The aim was to find the strain along [110] under uniaxial stress at which the transverse strain of NbAl3 (I4/mmm) came to 0.27 %, within 0.03 %. The runs used PBE in VASP. Only a fixed set of settings was available for the simulations: -2, -1, +1 and +2 %.

The search began at -1 %, which gave 0.13 %. The value so far was too low. Since a crystal that is stretched in one direction usually shrinks across it, the next run used -2 %, which gave 0.26 %. The value was within the tolerance of the target, which ended the search after two runs.